Adjustment of biaxial strain in the (0001) plane toward a set in-plane stress for YAlO3 (R-3c)

The target was an in-plane stress of 5.0 GPa for YAlO3 (R-3c), within 1.0 GPa, reached by varying the biaxial strain in the (0001) plane. The calculations used PET-MAD-S 1.6 in UPET. Runs were possible only at -2, -1, +1 and +2 %.

A first calculation at -2 % returned -10.6 GPa.

The last value came out too low. As more stretching needs more tensile stress, the appropriate side was clear, and +1 % produced 4.9 GPa. This was within the tolerance, and the search for 5.0 GPa ended after two runs.